## Screening of films with (010) faces for a target ionisation energy

Calculations with HSE06@PBE in GPAW were performed for one candidate at a time, to identify which of 10 films with (010) faces has an ionisation energy of 6.80 eV within 0.08 eV. Structural relaxation was carried out beforehand with PBE. The candidates and their band gaps, as obtained in earlier calculations, are as follows.

| candidate | crystal structure | film | band gap (eV) |
|---|---|---|---|
| Al2SbP(010) | Cm | 10.4 Å | 1.337 |
| BaS2(010) | C2/c | 9.6 Å | 2.739 |
| CaMgF4(010) | Cmmm | 14.3 Å | 7.961 |
| Zr2SeO3(010) | – | 10 Å, Se at the surface | 3.024 |
| ZrO2(010) | P2_1/c | 5.2 Å | 3.696 |
| Cd3TeSeS(010) | Imm2 | 11.1 Å | 1.713 |
| TeO2(010) | P2_12_12_1 | 7.7 Å | 4.337 |
| Ge2SnTe2S(010) | Cm | 6.3 Å | 0.938 |
| Ga6As5P(010) | Cm | 6.1 Å | 0.966 |
| AlGaInAs3(010) | Imm2 | 6.2 Å | 0.883 |

Within films with (010) faces, earlier results link a larger band gap to a higher ionisation energy in most cases. The candidates were chosen on this basis.

The first candidate is ZrO2(010), with an ionisation energy of 5.09 eV. Too low. Moving to a larger band gap, the next candidate is TeO2(010) (4.337 eV), which yields 6.83 eV. The result matches the target of 6.80 eV within the tolerance, so this is the crystal sought.